We have 9 crystals of space group Im-3m and want the one with a density of states near the Fermi level of 0.70 states/eV per atom, allowing 0.03 states/eV per atom. The density of states near the Fermi level is calculated with PBE in CP2K 2026.2 for one candidate at a time. All calculations start from structures relaxed beforehand with PBEsol.

Before starting, here is the mean atomic mass of every candidate:

| candidate | mean atomic mass (u) |
|---|---|
| Mn3Fe5 | 55.5 |
| WMo7 | 106.9 |
| AgMo7 | 97.4 |
| Mn3AlPt4 | 121.5 |
| Mn3AlNi4 | 53.3 |
| Ti3Ni5 | 54.6 |
| RuW7 | 173.5 |
| Mn3Co5 | 57.4 |
| CoRu7 | 95.8 |

Earlier results tell us something useful here: among crystals of space group Im-3m, the density of states near the Fermi level is mostly lower when the mean atomic mass is higher. The choice of candidates follows this trend.

1. We start with Ti3Ni5. Its density of states near the Fermi level is 1.16 states/eV per atom.
2. We need a lower result, which points to a higher mean atomic mass. CoRu7, with 95.8 u, gives 2.20 states/eV per atom.
3. This goes against the rule of thumb: CoRu7 takes us further from the target. Clearly the mean atomic mass is not the only factor, and the search goes on. We need a lower result, which points to a higher mean atomic mass. RuW7, with 173.5 u, gives 0.68 states/eV per atom.

The result is within the tolerance, and this crystal is the one the search was after.